Selection from crystals that contain lead by mean nearest-neighbour distance

Which of 8 crystals that contain lead has a mean nearest-neighbour distance of 2.13 Å, within 0.04 Å, is examined here with PBE in VASP, the mean nearest-neighbour distance being calculated for one candidate at a time. The following table gives the mean atomic mass of every candidate, which is known in advance.

| candidate | mean atomic mass (u) |
|---|---|
| TiAl2PbO6 (P-3m1) | 41 |
| Pb2As2O7 (Fd-3m) | 61 |
| Si2SnPbO8 (Pmmm) | 43 |
| Al2SnPbO6 (Imm2) | 48 |
| SrHfTiPbO6 (I-4) | 62 |
| Pb2SeS (P2_1/m) | 131 |
| Pb3TeSe2 (P-3m1) | 151 |
| ZrRuSnPbO6 (R3m) | 61 |

Earlier results for crystals that contain lead show that those with a higher mean atomic mass mostly have a larger mean nearest-neighbour distance. This trend was used to guide the choice of candidates. The search is begun with Al2SnPbO6, giving 1.98 Å. The result lies below the target. Accordingly, Pb2As2O7, whose mean atomic mass of 61 u is higher, is calculated next and gives 2.05 Å. The value is too low, and SrHfTiPbO6, having a higher mean atomic mass of 62 u, is therefore examined. It gives 2.13 Å. The target of 2.13 Å is reached within the tolerance, and the search was completed after three runs with this crystal.